## Selecting one of the crystals of space group I2_12_12_1 by its minimum direct gap

The question is which of 10 crystals of space group I2_12_12_1 has a minimum direct gap of 1.32 eV, within 0.08 eV. I calculate the minimum direct gap with PBEsol in Quantum ESPRESSO, one candidate at a time. The table below lists the volume per atom of each candidate from earlier calculations.

```
candidate  volume per atom (Å³)
CdSiAsP                    22.3
ZnSiSbAs                   24.1
TiSeS                      25.6
GaAgSeS                    22.5
AlCuBrN                    16.2
LaHfNO2                    13.7
LaTiNO2                    12.1
GaCuPCl                    20.1
LaZrNO2                    13.9
MgSiSbAs                   26.4
```

Earlier results for crystals of space group I2_12_12_1 show that those with a larger volume per atom mostly have a smaller minimum direct gap. This relation guides the choice among the candidates.

For GaAgSeS, the first candidate, I get 0.54 eV. That is too low, so the next candidate should have a smaller volume per atom. I chose AlCuBrN, whose volume per atom is 16.2 Å³. It gives 0.79 eV. Below the target, so next comes LaTiNO2, whose volume per atom is smaller at 12.1 Å³. It gives 1.36 eV. LaTiNO2 reaches 1.36 eV, close enough to 1.32 eV, and ends the search.